## A target density among crystals that contain phosphorus

Among 13 crystals that contain phosphorus, the aim is to find one with a density of 3.3 g/cm³, within 0.2 g/cm³. The density is calculated with PBEsol in VASP, one candidate at a time.

The table below lists the candidates together with their mean atomic mass, which is already known.

| candidate | structure | mean atomic mass (u) |
|---|---|---|
| AlInB2P4 | Amm2 | 35.9 |
| MnCoP | P-62m | 48.3 |
| Ga2SbAs2P | I-4m2 | 73.7 |
| Co2AsP | P-6m2 | 55.9 |
| Al4GaIn5P10 | Pm | 53.1 |
| Zr3P2S3 | P-62m | 54.0 |
| Al2Ga2Sb3P | R3m | 73.7 |
| AlB4AsP4 | Imm2 | 26.9 |
| Ga3In5Sb4P4 | Pm | 87.1 |
| Al2Ga4Sb3P3 | Pm | 65.9 |
| ZnSnSbP | Cc | 84.2 |
| AlIn5As3P3 | P3m1 | 76.6 |
| CuSiPS | R3m | 38.7 |

In crystals that contain phosphorus, the density has mostly increased with the mean atomic mass in earlier results. The search relies on this tendency when choosing candidates. AlInB2P4 is calculated first. The result is 3.6 g/cm³. The result is above the target. Moving to a lower mean atomic mass leads to AlB4AsP4, whose mean atomic mass is 26.9 u. The calculation gives 3.3 g/cm³. This is the crystal that was looked for. No further candidate needs to be examined.